Finding a wanted mean nearest-neighbour distance among crystals of three elements

My question here is which of 9 crystals of three elements reaches a mean nearest-neighbour distance of 2.68 Å, with a tolerance of 0.03 Å. I answered it by calculating candidates one after another with PBEsol+D3 in SIESTA 5.4.2. The following table shows the mean atomic mass for each candidate, known in advance.

```
candidate  structure  mean atomic mass (u)
Zn2In2O5    P6_3/mmc                 48.93
Zn2CdO3       Cmc2_1                 48.53
GaAl3N4        P-43m                 25.84
ZnCdSe2         P3m1                 83.93
LiGaTe2        I-42d                 82.97
CdSnO3           R3c                 55.82
AlBN2          P-4m2                 16.45
MgCdCl4         C2/m                 46.42
GeSnTe4          I-4                116.96
```

To choose among the candidates, I rely on a trend seen in earlier results for crystals of three elements: where the mean atomic mass is higher, the mean nearest-neighbour distance is mostly larger as well. The search starts with GaAl3N4. Its mean nearest-neighbour distance is 1.90 Å. Since the value falls short of the target, the next candidate should have a higher mean atomic mass. I chose LiGaTe2 (82.97 u) and obtained 2.64 Å. A linear estimate from the last two results places the target near a mean atomic mass of 86.06 u. The closest remaining candidate is ZnCdSe2 (83.93 u), which gives 2.50 Å. Against the tendency I had assumed, ZnCdSe2 moves the value away from the target. This shows that the mean atomic mass does not determine everything. The search continues. As the value is too low, I went on to GeSnTe4, whose mean atomic mass of 116.96 u is higher. The calculation gives 2.67 Å. The search is over: this is the crystal that meets the target of 2.68 Å.